At which share of Cl replaced by I does the density of KCl (rock salt) come to 2.4 g/cm³, within 0.1 g/cm³? We settle this by calculations with LAK in VASP. Calculations are available only at the following settings: 0, 25, 50, 75 and 100 %.

We begin at 0 % and obtain 2.0 g/cm³.

The opening run was placed at the edge of the range of settings. Its result fell short of the target, which leaves only the settings on one side to explore. Moving to 50 % gives 2.6 g/cm³.

Following a straight line through the previous two results leads to about 33 %, so the next run is at 25 %. It gives 2.4 g/cm³.

This is within the tolerance, so 25 %, with 2.4 g/cm³, answers the question after three runs.